This section seeks the pressure at which CoNiPt2Si2 (R3m) attains a density of 11.73 g/cm³, to within 0.05 g/cm³, using r2SCAN as implemented in VASP. Calculations are available only at 0, 5, 10 and 20 GPa, so the answer can be given only in terms of these settings.

The search begins at 0 GPa, where the calculation yields 11.42 g/cm³.

It is established that pressure raises the density. As the value found up to this point is too low, the search continued at 10 GPa, where the calculation gave 11.95 g/cm³.

A linear estimate from the two latest runs gives about 5.8 GPa for the target, and the nearest available setting, 5 GPa, produces 11.70 g/cm³.

No further calculation is required, as this result already lies within the tolerance.